This record covers a search among 10 films that contain niobium for a maximum atomic spin moment of 2.38 μB within 0.09 μB. The maximum atomic spin moment of each candidate was calculated individually, using PBE in the unnamed code.

Values of mean nearest-neighbour distance for all candidates, taken from previous calculations, were as follows.

| candidate | crystal structure | film | mean nearest-neighbour distance (Å) |
|---|---|---|---|
| TiNbO4(100) | P-42_1m | 4.8 Å | 1.8816 |
| TiTa3NbC5(100) | – | 9 Å, Ti at the surface | 2.1023 |
| NbMnGe2Pb2(100) | – | 8 Å, Pb at the surface | 2.7458 |
| NbMnSi2Ge2(100) | – | 8 Å, Si at the surface | 2.5532 |
| NbMnGe2Sn2(100) | – | 8 Å, Sn at the surface | 2.6779 |
| NbFe6Ge6(10-11) | P6/mmm | 3.8 Å | 2.4071 |
| Nb3Co8(100) | C2/m | 12.0 Å | 2.4871 |
| NbMnGe4(100) | – | 8 Å, Ge at the surface | 2.6358 |
| Nb2Ni5Mo3Si5(110) | – | 10 Å, Nb at the surface | 2.3752 |
| NbCrP(001) | Pnma | 3.7 Å | 2.4031 |

For films that contain niobium, earlier results indicated that the maximum atomic spin moment was mostly larger where the mean nearest-neighbour distance was larger. The search made use of this.

NbMnGe2Pb2(100) was calculated first. Its maximum atomic spin moment came out at 2.61 μB. To bring the value down, a smaller mean nearest-neighbour distance was needed. NbMnGe2Sn2(100), at 2.6779 Å, was calculated and returned 2.40 μB. This crystal matched the requirement, and the search ended after two runs.